Question: which of 9 crystals of space group I-42d that contain tin has a formation energy of 0.1361 eV/atom, within 0.0060 eV/atom? The formation energy is calculated one candidate at a time with AM05 in SIESTA.

The mean atomic mass is already known for every candidate:

```json
[
  {"candidate": "InSn3", "mean atomic mass (u)": 118},
  {"candidate": "GeSnN2", "mean atomic mass (u)": 55},
  {"candidate": "ZnSnSb2", "mean atomic mass (u)": 107},
  {"candidate": "SiSn3", "mean atomic mass (u)": 96},
  {"candidate": "GeSnAs2", "mean atomic mass (u)": 85},
  {"candidate": "GeSn3", "mean atomic mass (u)": 107},
  {"candidate": "GeSnP2", "mean atomic mass (u)": 63},
  {"candidate": "Sn3Sb", "mean atomic mass (u)": 119},
  {"candidate": "Sn3Bi", "mean atomic mass (u)": 141}
]
```

Earlier results for crystals of space group I-42d that contain tin show that those with a higher mean atomic mass mostly have a lower formation energy. This guides the choice of the next candidate.

1. Starting with ZnSnSb2: 0.0348 eV/atom.
2. Too low, so a crystal with a lower mean atomic mass is next: GeSnP2 (mean atomic mass 63 u). It gives 0.1593 eV/atom.
3. Too high. GeSnAs2, whose mean atomic mass is 85 u, is higher in mean atomic mass and gives 0.1417 eV/atom.

This crystal matches the target within the tolerance, which ends the search after three runs.